To find a transverse speed of sound of 1.70 km/s within 0.08 km/s among 11 crystals of four elements, we calculated the candidates one at a time with PET-OMat-S in UPET.

The volume per atom of every candidate is already known from earlier calculations:

```
candidate    structure  volume per atom (Å³)
FeCoNi6B4         Amm2                  8.75
Al3GaSb3P          R3m                 27.62
Zn2CdHgTe4         I-4                 32.85
AlIn5As3P3          Cm                 26.93
YSc3AlN5           R3m                 11.54
GeSnTeS         P4/mmm                 26.92
TiTa2CrN4         P3m1                 12.36
AlCd2AgS4        I-42m                 23.83
CoNiAu2Sn4        P2/m                 19.99
TiCuRuW           P4mm                 14.42
La4AlFe3O12      Im-3m                 11.93
```

The choice is guided by earlier results for crystals of four elements, where the transverse speed of sound is mostly lower when the volume per atom is larger.

We start with AlCd2AgS4, which gives 2.06 km/s. That is too high, so next comes a crystal with a larger volume per atom: GeSnTeS, at 26.92 Å³. It gives 2.14 km/s. That went the wrong way: GeSnTeS is further from the target, which shows that the volume per atom doesn't decide everything. We carry on. Since that is too high, we pick Zn2CdHgTe4, whose volume per atom is larger at 32.85 Å³. Its result is 1.69 km/s. That fits, so the search stops with this crystal.